Pressure and the density of GaCuAg5Sn (Pmm2)

At which pressure does the density of GaCuAg5Sn (Pmm2) reach 9.75 g/cm³, within 0.03 g/cm³? Calculations with PBE in VASP answer this. The calculations can be done at 0, 2.5, 5 and 7.5 GPa only.

At 0 GPa, the first run yields 9.27 g/cm³.

The value so far is too low. It is known that pressure raises the density. The next run therefore used 2.5 GPa and gave 9.53 g/cm³.

The last two runs suggest, on a straight line, about 4.6 GPa. So the next run is at 5 GPa, the nearest setting. It gives 9.75 g/cm³.

This matches the target within the tolerance, so the search ends after three runs.

The runs are collected below in the order in which they were done.

```
pressure (GPa)  density (g/cm³)
0                          9.27
2.5                        9.53
5                          9.75
```